**Finding the thickness of a film with (0001) faces at which SiO2 (P3_121) reaches a target minimum direct gap**

The minimum direct gap of SiO2 (P3_121) is to be brought to 3.69 eV, within 0.01 eV. The required thickness of a film with (0001) faces is found by runs with LDA, done in Quantum ESPRESSO 7.5. A separate method, PBEsol, was used earlier to relax the structures. Runs are possible only at 5.5, 7.3, 9.1 and 10.9 Å.

The first run is made at 7.3 Å. It gives 3.57 eV. This result is too low. To find the direction, a second run is needed. At 10.9 Å, it gives 3.72 eV. One result at 7.3 Å and one at 10.9 Å enclose the target. So the next run is made at 9.1 Å, giving 3.69 eV. The result is close enough to 3.69 eV, and the search is complete.